**Finding a crystal with a chosen density among crystals of space group P2_1/c that contain oxygen**

Which of 10 crystals of space group P2_1/c that contain oxygen has a density of 4.864 g/cm³, within 0.100 g/cm³? The density is calculated with PBE in VASP 6.6.1, one candidate at a time.

The table below gives the known mean atomic mass of every candidate.

```
candidate  mean atomic mass (u)
MnSe2O6                      34
Li2SO4                       16
RhRuO4                       45
ZnAg2O2                      63
Ba2Bi2O5                     86
Ca2Bi2O5                     64
HfO2                         70
Ca2VSbO6                     35
ZrTiO4                       34
Sr2Bi2O5                     75
```

The choice is guided by earlier results for crystals of space group P2_1/c that contain oxygen: in these, a higher mean atomic mass mostly accompanies a higher density.

The first candidate is MnSe2O6, whose density comes out as 3.910 g/cm³.

The result falls short of the target, so the search turns to a higher mean atomic mass. With RhRuO4, whose mean atomic mass is 45 u, the value is 6.965 g/cm³.

Drawing a straight line through the two latest results gives a mean atomic mass of about 37 u. Ca2VSbO6, with 35 u, is closest among those left and yields 4.797 g/cm³.

This lies within the tolerance of the target, and the crystal is the one looked for. The search ends after three runs.